### Matching a required effective electron mass within crystals of space group Pmm2

The task is to find which of 8 crystals of space group Pmm2 has an effective electron mass of 0.484 mₑ, within 0.020 mₑ. We calculate the effective electron mass one candidate at a time with revPBE in SIESTA 5.4.2. The structures are relaxed with PBEsol first and then used as they are.

For each candidate, the band gap is known from earlier calculations and appears in the following table.

| candidate | band gap (eV) |
|---|---|
| Zr3GeO8 | 2.2 |
| Sr2HfTiO6 | 2.4 |
| Zr3HfO8 | 4.1 |
| Cs2Pb2I3Br3 | 1.5 |
| ZrHf3O8 | 4.4 |
| ZrHf3S8 | 0.7 |
| Zr3SiO8 | 2.7 |
| Cs2Pb2Br3Cl3 | 1.9 |

Earlier results for crystals of space group Pmm2 show that a larger band gap mostly goes with a larger effective electron mass. This guides the choice of the next candidate.

We start with Cs2Pb2Br3Cl3, which gives 0.342 mₑ. The value undershoots, so we select Sr2HfTiO6, whose band gap of 2.4 eV is larger. This gives 1.534 mₑ. The straight line through the two latest results hits the target near a band gap of 2.0 eV. Zr3GeO8, at 2.2 eV, is the nearest remaining choice and returns 0.498 mₑ. This crystal meets the target of 0.484 mₑ, so the search ends after three runs.